This section determines the share of Al replaced by Ga at which BaAl2O4 (P6_322) has a formation energy of −2.73 eV/atom, to within 0.04 eV/atom, using SevenNet-0+D3(BJ) calculations in SevenNet 0.13.0. I could run the calculations only at the following settings: 0, 25, 50, 75 and 100 %.

My first calculation was made at 75 % and gave −2.50 eV/atom. The result lay above the target, and with only one run the direction was unclear. A run at 50 % gave −2.72 eV/atom. This is within the tolerance, so the search ended there after two runs.